Which of 12 crystals of space group I-42d has a minimum direct gap of 2.8 eV, within 0.1 eV? To find out, the minimum direct gap was calculated for one candidate after another with PBEsol in VASP.

The table below lists the formation energy of each candidate, taken from earlier calculations.

```
candidate  formation energy (eV/atom)
AlAgSe2                        -0.574
AlCuSe2                        -0.605
CsInS2                         -0.941
LiBO2                          -2.500
BeSiN2                         -1.373
Mg2SeS                         -1.310
GaAlAs2                        -0.372
KInS2                          -0.924
ScInN2                         -0.865
RbInS2                         -0.924
InAlN2                         -0.746
TiS2                           -1.032
```

In earlier results for crystals of space group I-42d, the formation energy and the minimum direct gap mostly move in opposite directions, with a higher formation energy going with a smaller minimum direct gap, and this guided the choice.

The search started with CsInS2, giving a minimum direct gap of 1.9 eV. The result falls short of the target, so Mg2SeS was chosen for its lower formation energy (-1.310 eV/atom). It gives 2.8 eV. The result is within the tolerance of the target, which means this is the crystal being looked for. The search took two runs.